Target maximum zone-centre vibration frequency of InP (zinc blende) and the corresponding share of In replaced by Ga

At what share of In replaced by Ga does InP (zinc blende) have a maximum zone-centre vibration frequency of 334 cm⁻¹, within 2 cm⁻¹? This is determined by calculation, using PET-OMAD-S in UPET. For this study, calculations are possible at 0, 25, 50, 75 and 100 % and at no other setting.

The initial run was made at 0 % and gave 324 cm⁻¹. The initial run was made at a limit of the range, and its value is below the target. With only one side left to explore, the next run is 25 %. The result is 326 cm⁻¹.

Moving the right way, but not far enough: the search continued to 50 %, giving 334 cm⁻¹. The result is within tolerance of the target of 334 cm⁻¹, and the search closes here.